A target band gap of 3.92 eV for H4SeCN2 (Pmc2_1), within 0.01 eV, is approached by varying the pressure, with each run computed using HSE06+D3 in VASP 6.6.1. Runs could be performed at 0, 1, 2 and 3 GPa only.

At 2 GPa, a value of 3.85 eV is obtained. Being too low, this value is followed by a second run at 3 GPa, which is needed to determine the direction of change and gives 3.75 eV. A linear estimate from the last two runs places the target near 1.3 GPa, so the closest available setting, 1 GPa, is used next and yields 3.92 eV. The tolerance is therefore satisfied, and the search was completed after three runs.